Target: a volume per atom of 11.949 Å³ for ZrHfO4 (Pc), within 0.006 Å³. Setting varied: strain along [100] under uniaxial stress. Each run is calculated with PBE in the unnamed plane-wave code. Calculations can be performed at -1, -0.5, 0, +0.5 and +1 % only.

The first run, at +1 %, gives 11.977 Å³. It is known that stretching a crystal usually gives it more volume. As the value so far is too high, +0.5 % is the appropriate next setting. It yields 11.950 Å³. That lies within the tolerance, which ends the search.